The question was at which strain along [010] under uniaxial stress the uniaxial stress of LaCuS2 (P2_1/c) came to 1.682 GPa, within 0.200 GPa. This was answered by PBEsol calculations in GPAW. The runs were limited to -2, -1, +1 and +2 %. No other settings were possible.

A first calculation at +2 % gave 2.264 GPa. Result too high. Because more stretching needs more tensile stress, the search moved to −1 %, which returned −1.158 GPa. The target lay between the results at −1 % and +2 %, so the next run was at +1 %, between them. It gave 1.148 GPa. Neither +1 % nor +2 % gave a result within the tolerance, although the target of 1.682 GPa fell between them and no setting lay between the two. The nearest result was 1.148 GPa, from +1 %. Interpolating linearly between them gave an estimate of about +1.5 %.